This search looks for the pressure that gives MgAgSb (half-Heusler) a density of 6.866 g/cm³, within 0.020 g/cm³. Each run is a calculation with LDA in ABINIT. The calculations could be run only at 0, 1.5, 3 and 6 GPa.

We start at 0 GPa. The result is 6.418 g/cm³. The result is too low. Basic physics says that pressure raises the density. This makes 1.5 GPa the sensible next setting. It returns 6.544 g/cm³.

A straight line through the last two runs reaches the target at about 5.3 GPa. The nearest available setting is 6 GPa, which gives 6.879 g/cm³. This meets the target closely enough, and the search ends.